The task is to find the strain along [100] under uniaxial stress that gives Zn6TeS5 (Cm) a band gap of 0.88 eV, to within 0.01 eV. The runs use PBE in VASP 6.6.1. Calculations are available only at the following settings: -2, -1, 0, +1 and +2 %.

The first run, at 0 %, gives 0.75 eV. The value is below the target, but the direction is not yet known, so we try -1 %. This gives 0.82 eV. The linear estimate from the last two runs is about -1.9 %. We take -2 %, the nearest setting available, and obtain 0.88 eV. With 0.88 eV at -2 %, the target of 0.88 eV is met. The search took three runs.

The following table summarises each of these runs in the order in which they were made.

```
strain (%)  band gap (eV)
0                    0.75
-1                   0.82
-2                   0.88
```